It is asked which of 11 crystals that contain phosphorus has a volume per atom of 12.87 Å³, within 0.30 Å³. The volume per atom is calculated with PBE+U in VASP 6.6.1 for one candidate at a time. The mean atomic mass of each candidate is already known and is listed in the table below.

| candidate | structure | mean atomic mass (u) |
|---|---|---|
| Na2MnP2O8 | P4bm | 22.4 |
| NaCoP2O7 | C2 | 23.3 |
| Gd2V2Cr2P5 | Ibam | 61.4 |
| Sr3Eu2Sn2P6 | Pbam | 76.2 |
| Mn3SnP4O16 | Pm | 27.6 |
| LiCrPO4 | Pnma | 22.0 |
| Sr2FeP2O8 | C2/m | 32.4 |
| EuAg8P4 | I4/m | 87.6 |
| MnZnPO5 | C2/c | 28.9 |
| Cs2NiP2O7 | Cc | 41.5 |
| Ti2MnP2O10 | Fdd2 | 24.8 |

Earlier results for crystals that contain phosphorus show that those with a higher mean atomic mass mostly have a larger volume per atom. This is used to guide the choice of candidates.

The calculation is first performed for NaCoP2O7, yielding a volume per atom of 11.24 Å³. A crystal with a higher mean atomic mass is needed because the last value is too low. The choice falls on Sr2FeP2O8 (mean atomic mass 32.4 u), which gives 15.04 Å³. From a straight line through the two most recent results, a mean atomic mass of about 27.2 u is expected to meet the target. The next candidate is Mn3SnP4O16, whose mean atomic mass of 27.6 u comes closest, and the result is 12.67 Å³. This crystal is therefore the one that was sought, and the search ends.